The pressure at which Sc3InO6 (Pm) reaches the wanted band gap

Our aim was to tune the pressure until the band gap of Sc3InO6 (Pm) came within 0.008 eV of 3.394 eV. All runs were done in VASP with r2SCAN. The calculations could be done at 0, 2, 4 and 8 GPa only.

The run at 0 GPa comes out at 3.308 eV.

The value from the first run, at the extreme setting, was too low. With only one direction left to go, we moved on to 2 GPa. This run gave 3.353 eV.

A linear estimate based on the last two runs gives about 3.8 GPa. We ran 4 GPa, as close to that as possible, and obtained 3.397 eV.

This is close enough to 3.394 eV, and we are done after three runs.